The aim is to find which of 11 crystals that contain gallium has a mean nearest-neighbour distance of 2.4256 Å, within 0.0200 Å. The mean nearest-neighbour distance is calculated with PET-OMat-S in UPET 0.3.1, one candidate at a time.

Before the search, the mean atomic mass of all candidates is known. The values are given below.

```json
[
  {"candidate": "Al3GaBiAs3 (R3m)", "mean atomic mass (u)": 73},
  {"candidate": "Lu6AlGaC2 (P4/mmm)", "mean atomic mass (u)": 117},
  {"candidate": "GaInSe3 (R3c)", "mean atomic mass (u)": 84},
  {"candidate": "V3Mn3Ga2N2 (P-4m2)", "mean atomic mass (u)": 49},
  {"candidate": "GaPb2BiO6 (P4/mmm)", "mean atomic mass (u)": 79},
  {"candidate": "AlGa2As3 (I-4m2)", "mean atomic mass (u)": 65},
  {"candidate": "GaIn2Sb2N (P3m1)", "mean atomic mass (u)": 93},
  {"candidate": "Mn2Ga5 (P4/mbm)", "mean atomic mass (u)": 65},
  {"candidate": "AlGaIn2N4 (I-4)", "mean atomic mass (u)": 48},
  {"candidate": "TiAl2GaSb4 (P-4m2)", "mean atomic mass (u)": 82},
  {"candidate": "AlGa4As3P2 (I-4m2)", "mean atomic mass (u)": 59}
]
```

Earlier results for crystals that contain gallium indicate that the mean atomic mass and the mean nearest-neighbour distance mostly rise together. Candidates with a higher mean atomic mass are therefore expected to have a larger mean nearest-neighbour distance. The first candidate is V3Mn3Ga2N2, whose mean nearest-neighbour distance comes out as 2.0833 Å. The value falls short of the target. The next choice is GaPb2BiO6, which has a higher mean atomic mass of 79 u, and the calculation gives 2.1720 Å. The result lies below the target, so the search turns to GaIn2Sb2N, whose mean atomic mass of 93 u is higher. Its calculated value is 2.4445 Å. This crystal meets the target of 2.4256 Å within the tolerance, and the search ends after three runs.